The aim was to find the biaxial strain in the (0001) plane at which the mean nearest-neighbour distance of GaIn4Sb2P3 (R3m) reached 2.581 Å within 0.001 Å. This was determined from PBEsol calculations in VASP. The grid of settings comprised -1.5, -0.75, 0, +0.75 and +1.5 % only.

Starting at 0 %, we obtained 2.576 Å.
The result was too low. It is known that stretching a crystal usually moves its atoms apart. The search therefore moved to +0.75 %, and this run gave 2.581 Å.
With this result inside the tolerance, the search ended.